## Worked exercise: screening crystals that contain silicon for a given minimum direct gap

Using WC in GPAW, we calculated the minimum direct gap of one candidate at a time, looking among 11 crystals that contain silicon for a value of 0.397 eV within 0.080 eV. We took the crystal structures as previously relaxed with r2SCAN.

The table below listed the candidates with their mean atomic mass, which was known before the search began.

| candidate | structure | mean atomic mass (u) |
|---|---|---|
| SiGe5N8 | Pm | 35.95 |
| SiO2 | I4/mmm | 20.03 |
| SiGe | Ama2 | 50.36 |
| MgSiP2 | I-42d | 28.58 |
| Hf2TiSiO8 | Pm | 46.74 |
| SiGeSn2O8 | C2/m | 38.84 |
| TiSi2GeO8 | Imm2 | 25.39 |
| Si5GeP8 | Cc | 32.92 |
| SiGe | Pmna | 50.36 |
| BeSiAs2 | I-42d | 46.74 |
| Si13Ge | Cm | 31.27 |

Earlier data on crystals that contain silicon showed a higher mean atomic mass mostly paired with a smaller minimum direct gap. The next candidate was chosen with this in mind. For the first candidate, Si13Ge, the calculation gave 0.664 eV. Since the last result was too high, a candidate with a higher mean atomic mass was taken. For Si5GeP8 (32.92 u), 0.505 eV was obtained. The last value exceeded the target, so SiGe5N8, with its higher mean atomic mass of 35.95 u, was calculated next, giving 2.483 eV. The rule of thumb failed for SiGe5N8, whose result moved away from the target. Since mean atomic mass evidently did not settle the matter alone, we carried on. Being too high, the result led to the choice of Hf2TiSiO8, a crystal with a higher mean atomic mass of 46.74 u, which yielded 1.926 eV. Being too high, the result led to the choice of SiGe (Ama2), a crystal with a higher mean atomic mass of 50.36 u, which yielded 0.437 eV. This crystal fell within the tolerance, so the search was complete after five runs.